The target is a minimum direct gap of 0.57 eV, within 0.10 eV. The candidates are 10 crystals of three elements. They are calculated one after the other with r2SCAN+rVV10 in the unnamed code. Below are the candidates with their formation energy, taken from earlier calculations.

```
candidate                  formation energy (eV/atom)
HfPdS4 (P2/m)                                 −1.0302
HgZnTe2 (R3m)                                 −0.3219
HfSiO4 (I4_1/amd)                             −3.5097
HfPbO3 (cubic perovskite)                     −2.7776
GaInN2 (P3m1)                                 −0.3484
WMoO6 (Pmn2_1)                                −2.1638
Sc3GaN4 (Pmmm)                                −1.7242
BaGeO3 (R32)                                  −2.0688
TaAlO4 (Pc)                                   −3.2324
Pb3Se2S (Immm)                                −0.6939
```

For crystals of three elements, formation energy and minimum direct gap mostly move in opposite directions in earlier results. A higher formation energy thus points to a smaller minimum direct gap. This rule is limited to crystals of three elements.

First comes HfPbO3. The calculated minimum direct gap is 2.87 eV. The result is above the target, so we pick a crystal with a higher formation energy. This is Sc3GaN4, with −1.7242 eV/atom. It yields 0.87 eV. Too high. Next comes HfPdS4, whose formation energy is higher at −1.0302 eV/atom. Its result is 0.73 eV. Above target. We move to a higher formation energy and calculate Pb3Se2S, at −0.6939 eV/atom. This gives 0.57 eV. Its result meets the target of 0.57 eV. This crystal is the answer.